Here we look for a shear strain between [110] and [001] that brings the mean nearest-neighbour distance of C (diamond) to 1.528 Å. The tolerance is 0.002 Å. The runs use PBEsol in Quantum ESPRESSO 7.5. Pick from 0, +1.8, +3.6 and +5.4 %. Those are the only settings we can run.

We start at 0 %. The result is 1.539 Å.

The first run sat at one end of the settings, and the value was too high. There is nowhere to go but the other way. So the next run uses +1.8 %, which gives 1.528 Å. This is close enough to the target of 1.528 Å, and we stop after two runs.